Out of 12 crystals that contain tellurium, I want one whose effective electron mass comes to 0.27 mₑ within 0.01 mₑ. The calculations use PBE+D3(BJ) in CP2K 2026.2, and I do them for one candidate at a time.

Earlier calculations give the minimum direct gap for each candidate, as follows.

\begin{tabular}{lr}
\hline
candidate & minimum direct gap (eV) \\
\hline
AgBiTeSe (R3m) & 0.8 \\
Zn5Te2Se3 (Imm2) & 0.8 \\
SnTeO4 (Cmmm) & 1.6 \\
CdPbTeSe (Pmm2) & 1.3 \\
MgTe (zinc blende) & 2.2 \\
Sr2TeO (R-3m) & 1.1 \\
In3TeSeS (Cm) & 0.4 \\
K3TeF (Pm-3m) & 2.5 \\
MgZn5Te3Se3 (P3m1) & 0.7 \\
BaCaMgTeO6 (F-43m) & 1.7 \\
NaSbTe2 (R-3m) & 1.0 \\
LaAlTe3 (P3m1) & 0.4 \\
\hline
\end{tabular}

My choice follows a trend from earlier results for crystals that contain tellurium: a larger minimum direct gap mostly means a larger effective electron mass.

1. The first candidate is In3TeSeS, with an effective electron mass of 0.10 mₑ.
2. That is too low, so the next candidate should have a larger minimum direct gap. I chose CdPbTeSe, whose minimum direct gap is 1.3 eV. It gives 0.27 mₑ.

That is within tolerance of the target, so this is the crystal the search was for.